# The volume per atom of crystals that contain cadmium and the search for a given value

I searched 11 crystals that contain cadmium for a volume per atom of 13.0 Å³, allowing 0.6 Å³. The calculations were made with r2SCAN in VASP 6.6.1, one candidate after another. Each candidate's mean atomic mass, known in advance, is given below:

| candidate | structure | mean atomic mass (u) |
|---|---|---|
| Mg2ZnCdTe2O2 | Pm | 64 |
| Cd2SiGeAs2P2 | P1 | 67 |
| ScTaCd2O6 | P4/mmm | 55 |
| CdHgS2 | Pmn2_1 | 94 |
| MgZnCd2S4 | R3m | 55 |
| MgZnCd2Se4 | Cm | 79 |
| MnCdSe2 | P-3m1 | 81 |
| Cd5Te4Se | Imm2 | 115 |
| MgCd2HgTe4 | Cm | 120 |
| MgCdHg8Se10 | P3m1 | 127 |
| Cd3Te2S | I4/mmm | 104 |

Earlier results for crystals that contain cadmium show that those with a higher mean atomic mass mostly have a larger volume per atom. I used this to guide the choice of candidates. For CdHgS2, the first candidate, the result was 25.8 Å³. To bring the value down, the next crystal needed a lower mean atomic mass. I took ScTaCd2O6, with 55 u, and the result was 12.9 Å³. This is the crystal sought. The search took two runs in total.